Target band gap for ScN (rock salt): scan of share of Sc replaced by Al

Which share of Sc replaced by Al gives ScN (rock salt) a band gap of 4.558 eV within 0.200 eV? Runs with PBE in FLEUR answer this. Structures were relaxed beforehand with PBEsol. The available settings are limited to 0, 25, 50, 75 and 100 %.

At 50 % the value is 0.698 eV. The result is too low, but a single run does not give the direction. At 100 %: 4.613 eV.

That matches 4.558 eV within tolerance, and the search stops here, after two runs. Interpolating between runs gives about 99.3 % for exactly 4.558 eV.